Using PBE in GPAW, the thickness of a film with (100) faces was adjusted from run to run to bring the work function of HfW (Cmmm) to 3.73 eV, within 0.01 eV. The available settings are limited to 6.7, 8.3, 10 and 11.7 Å.

At 10 Å, the starting point, the result is 3.67 eV. The value is below the target. With only one point the direction is unclear, so 6.7 Å is tried next, giving 3.60 eV. The result moved further from the target. A run on the opposite side, at 11.7 Å, gives 3.73 eV. The value is accepted, being within the tolerance, and the search ends.